Search over strain along [0001] under uniaxial stress for a chosen density of Co3NiRu3 (R3m)

The density of Co3NiRu3 (R3m) was to be brought to 10.572 g/cm³, within 0.020 g/cm³, by choosing the strain along [0001] under uniaxial stress. Each run used PBEsol in VASP. Runs were possible only at -1.5, 0, +1.5 and +3 %.

A first calculation at 0 % returned 10.784 g/cm³. The value so far was too high. Since stretching a crystal usually lowers its density, the next run used +1.5 %, which gave 10.681 g/cm³. The last two results, joined by a straight line, pointed to about +3.1 %. The nearest setting was +3 %, which gave 10.577 g/cm³. As this lay within the tolerance, the search stopped here, having used three runs.

For reference, each run is listed below in order of execution.

| strain (%) | density (g/cm³) |
|---|---|
| 0 | 10.784 |
| 1.5 | 10.681 |
| 3 | 10.577 |